## Reaching a chosen band gap in Ta2O5 (C2/c) by adjusting the biaxial strain in the (001) plane

For Ta2O5 (C2/c), the biaxial strain in the (001) plane giving a band gap of 4.79 eV within 0.01 eV is sought through evGW0@r2SCAN calculations in VASP. Geometry relaxation had been carried out with HSE06 before these calculations. The accessible settings are limited to 0, +0.5, +1 and +1.5 %.

At +0.5 %, the initial calculation yields 4.88 eV. Above target after one run, the search continues at +1 %, with a result of 4.84 eV. A straight line through the last two runs reaches the target near +1.62 %. The nearest available setting, +1.5 %, gives 4.79 eV. This value is within the tolerance, and the search stops here after three runs.